To find which of 15 crystals that contain sodium reached a minimum direct gap of 0.5 eV, within 0.1 eV, candidates were calculated singly with PBE in GPAW. The structures used here had first been relaxed with r2SCAN.

The mean atomic mass was already known for every candidate, as the table below lists.

```
candidate	structure	mean atomic mass (u)
Na3YBr6	Fm-3m	63.7
NaLaSn2O6	Fm-3m	49.5
CsNaNb2O6	P4/mmm	43.8
NaYS2	R-3m	44.0
NaBrO3	R3m	30.2
NaH	rock salt	12.0
NaBiTe2	I4_1/amd	121.8
Cs2NaYCl6	Fm-3m	59.0
Na2HgI4	I-4	107.7
NaTlCl3	Fm-3m	66.7
Cs2NaYBr6	Fm-3m	85.7
NaNO3	R-3c	17.0
NaSb3H2O9	P-1	35.6
NaBiTe2	R-3m	121.8
NaCu2Br3	Cmcm	65.0
```

Earlier results for crystals that contain sodium showed that those with a higher mean atomic mass mostly had a smaller minimum direct gap, and this guided the choice.

The calculation for NaYS2, the first candidate, gave 3.1 eV. Since the value was above the target, NaBiTe2 (I4_1/amd) was tried next, with a higher mean atomic mass of 121.8 u. The result was 0.5 eV. That was close enough to 0.5 eV, so this crystal was the one the search had been looking for. It took two runs.